Finding the biaxial strain in the (001) plane at which Al2CuRh (P4/mmm) has a desired volume per atom

To establish the biaxial strain in the (001) plane at which the volume per atom of Al2CuRh (P4/mmm) equaled 13.33 Å³ to within 0.02 Å³, a series of PBEsol calculations was run in GPAW. Only the settings -2, -1, 0, +1 and +2 % were available for the calculations.

The starting point was 0 %, with a result of 13.15 Å³. The next step followed from the fact that stretching a crystal usually gives it more volume. Given that the value so far was too low, +2 % was evaluated and produced 13.34 Å³. This met the target of 13.33 Å³ within the tolerance, completing the search after two runs.